To see where the density of Ba3SrZr2O8 (Amm2) comes to 5.788 g/cm³ within 0.007 g/cm³, I varied the strain along [001] under uniaxial stress and calculated each case with r2SCAN in VASP 6.6.1. Of all the settings, only -1.5, 0, +1.5 and +3 % are open to me for runs.

I started at +3 % and got 5.696 g/cm³. The value so far was too low. Since stretching a crystal usually lowers its density, I knew which side to go to, and the next run at 0 % gave 5.790 g/cm³. That falls within the tolerance, so I did not need further runs. It took two runs in all. From an interpolation between the runs, I'd put the point of exactly 5.788 g/cm³ at roughly +0.06 %.